The task is to find, among 9 crystals of three elements, one whose maximum zone-centre phonon frequency without LO shift is 687.99 cm⁻¹ to within 20.00 cm⁻¹. Each candidate is calculated separately with PBEsol in CP2K.

From earlier calculations we know the volume per atom of each candidate. These values are collected below.

| candidate | structure | volume per atom (Å³) |
|---|---|---|
| In2TeS | Fmmm | 28.602 |
| Al2RhRu | P4/mmm | 13.286 |
| HfZnN2 | P3m1 | 11.867 |
| NbRhIr2 | P4/mmm | 14.530 |
| TlAgI2 | I4/mcm | 32.471 |
| LaScO3 | P3m1 | 13.729 |
| La3YN | Pm-3m | 28.072 |
| Nb2AsP3 | Cm | 16.469 |
| AlWSe4 | Cmmm | 22.335 |

The choice is guided by earlier results for crystals of three elements, in which a larger volume per atom mostly comes with a lower maximum zone-centre phonon frequency without LO shift. The first candidate is AlWSe4, with a maximum zone-centre phonon frequency without LO shift of 351.27 cm⁻¹. This is too low, so the next candidate should have a smaller volume per atom: HfZnN2, with 11.867 Å³. It gives 700.34 cm⁻¹. The search is therefore complete after two runs, and this crystal is the answer.